**Which pressure gives Cu (fcc) the wanted Drude plasma energy**

The target was a Drude plasma energy of 9.53 eV for Cu (fcc), within 0.02 eV, reached by varying the pressure. The calculations used r2SCAN in the unnamed code. Runs were possible only at 0, 4, 8, 12 and 16 GPa.

The search started at 0 GPa, which gave 9.26 eV. Since the opening run sat at the edge of the available settings and came out too low, only one direction was left to search. 8 GPa followed and returned 9.45 eV. A linear estimate from the last two runs put the target near 11.4 GPa. The run at 12 GPa, the closest setting available, gave 9.54 eV. The result fell inside the tolerance, so no further runs were made. The search took three runs.

Below is the full sequence of runs, given in the order they were performed.

| pressure (GPa) | Drude plasma energy (eV) |
|---|---|
| 0 | 9.26 |
| 8 | 9.45 |
| 12 | 9.54 |